This entry documents a search for the pressure at which Al6Cu2Rh (C2/m) attains a density of 4.721 g/cm³ (tolerance 0.030 g/cm³), using PET-OMat-S in UPET. Results exist for the settings 0, 5, 10 and 15 GPa only. Intermediate settings were not computed.

Starting at 0 GPa, the value obtained is 4.368 g/cm³. As pressure raises the density, and the value obtained so far was too low, the search continued with 5 GPa. The result was 4.572 g/cm³. On a straight line through the last two results, the target lies at approximately 8.7 GPa. At 10 GPa, the closest available setting, the value is 4.742 g/cm³. With this result the target of 4.721 g/cm³ is met within the tolerance, and the search ends.